### Finding the biaxial strain in the (001) plane that gives TiV2WN4 (Pmm2) a chosen mean nearest-neighbour distance

Let's find the biaxial strain in the (001) plane at which the mean nearest-neighbour distance of TiV2WN4 (Pmm2) hits 2.1110 Å, within 0.0010 Å. We use UPET with PET-OMat-S for each run. Keep in mind that runs are possible only at -1.6, -0.8, 0, +0.8 and +1.6 %, and at no other setting.

Starting at +1.6 %, we get 2.1160 Å. Here the physics tells us where to go: stretching a crystal usually moves its atoms apart. Our value is too high, so we step to 0 % and get 2.1063 Å. A straight line through the two most recent points crosses the target at about +0.78 %. Running at the nearest setting, +0.8 %, gives 2.1115 Å. That is within the tolerance, and the search stops after three runs.

Here are all the runs described above, in the order they were made.

```
strain (%)  mean nearest-neighbour distance (Å)
1.6                                      2.1160
0                                        2.1063
0.8                                      2.1115
```